**The pressure at which ReTeS (P-6m2) reaches the wanted mean nearest-neighbour distance**

The aim was a mean nearest-neighbour distance of 2.541 Å for ReTeS (P-6m2), within 0.001 Å, by adjusting the pressure. All runs were PBE+D3(BJ) calculations in VASP. I should mention that I'm limited to 0, 2, 4, 6 and 8 GPa, and runs at any other setting aren't possible.

Starting at 4 GPa, I obtained 2.544 Å. Because pressure usually brings the atoms closer together, a value that is too high tells you which side of the range to search. I therefore went to 6 GPa and got 2.539 Å. So the search ends without a match. The target, 2.541 Å, falls between the results for the neighbouring settings 4 GPa and 6 GPa, and neither is within the tolerance. The closest result is 2.539 Å, for 6 GPa. On a straight line between the two, the target would be met at about 5.2 GPa.